Share of Hf replaced by Zr required for a target mean nearest-neighbour distance of Hf3Sn3N8 (R-3m)

Target: a mean nearest-neighbour distance of 2.158 Å for Hf3Sn3N8 (R-3m), within 0.001 Å, set by share of Hf replaced by Zr. Runs use PBE in CP2K. Calculations are available only at 0, 33.3, 66.7 and 100 %.

The first run, at 66.7 %, gives 2.155 Å. This is too low, and one run does not show which way to go, so a second run follows at 100 %. It gives 2.158 Å. The target 2.158 Å is met within the tolerance, which ends the search after two runs.